Using PBEsol in VASP 6.6.1, we search 14 films that contain titanium for one with a density of states near the Fermi level of 0.89 states/eV per atom, allowing a deviation of 0.03 states/eV per atom. Candidates are calculated one at a time. For each candidate we already have the mean nearest-neighbour distance from previous calculations:

```
candidate       crystal structure                    film  mean nearest-neighbour distance (Å)
Ti2WMoC4(010)                C2/m                   6.1 Å                               2.0519
Ti2AlCu(001)               P2_1/m                   7.5 Å                               2.6052
TiFeSb(110)                     –  8 Å, Ti at the surface                               2.4061
TiAl2Co(11-20)                R3m                   7.1 Å                               2.4098
TiCoSi(10-10)               P-62m                  20.6 Å                               2.3858
TiMoN2(11-20)               P-6m2                   5.2 Å                               1.9635
TiFeCo2(110)                    –  8 Å, Ti at the surface                               2.3862
HfTi2N3(10-10)              P-3m1                   7.9 Å                               2.0178
TiNbAlC(11-20)              P-3m1                   7.7 Å                               2.2447
Ti2Cu(001)                 I4/mmm                  15.9 Å                               2.6555
Ti2CN(11-20)                 R-3m                   7.5 Å                               2.0431
TiW4(100)                    C2/m                  19.2 Å                               2.6468
TiGeSb(100)                P4/nmm                   9.2 Å                               2.6961
TiNiSi4(11-20)               R-3m                   3.6 Å                               2.3001
```

In earlier results for films that contain titanium, the mean nearest-neighbour distance and the density of states near the Fermi level mostly rise together, so a larger mean nearest-neighbour distance points to a higher density of states near the Fermi level. This guides the choice.

We begin with TiCoSi(10-10). Its density of states near the Fermi level comes out as 0.85 states/eV per atom. Too low. The next choice is TiAl2Co(11-20), with a larger mean nearest-neighbour distance of 2.4098 Å, and it yields 0.89 states/eV per atom. Since this is close enough to 0.89 states/eV per atom, we have found the crystal and stop here after two runs.